Screening crystals of space group P3m1 that contain sulfur for a target band gap

Which of 14 crystals of space group P3m1 that contain sulfur has a band gap of 1.9 eV, to within 0.1 eV? Each candidate is calculated in turn with HSE06@PBE in GPAW 26.7.0. All structures used here had previously been relaxed with PBEsol.

The mean atomic mass of each candidate is already known and is listed below.

```
candidate,mean atomic mass (u)
CaZn3S4,45.6
Mg3Cd5SeS7,58.6
Mg8SeS7,31.1
Mg3Hg5SeS7,86.2
Cd2Pb2SeS3,101.8
MgZnHgS3,64.4
Zn6TeS5,56.7
MgZn2S3,41.9
Zn3BeS4,41.7
Cd6Se5S,91.8
Zn6SeS5,52.6
Zn2Cd4Se3S3,76.1
Mg8Se3S5,37.0
Mg3Zn5SeS7,44.0
```

Earlier results for crystals of space group P3m1 that contain sulfur show that those with a higher mean atomic mass mostly have a smaller band gap, which guides the choice of candidate. The first calculation, for Mg3Hg5SeS7, gives a band gap of 0.8 eV. As the result is too low, the search moves to a lower mean atomic mass, choosing Mg3Cd5SeS7 (58.6 u). This gives 2.1 eV. A linear estimate from the last two results points to a mean atomic mass of roughly 62.8 u. The closest remaining candidate is MgZnHgS3, at 64.4 u, which gives 1.9 eV. That matches the target of 1.9 eV, and the search stops after three runs.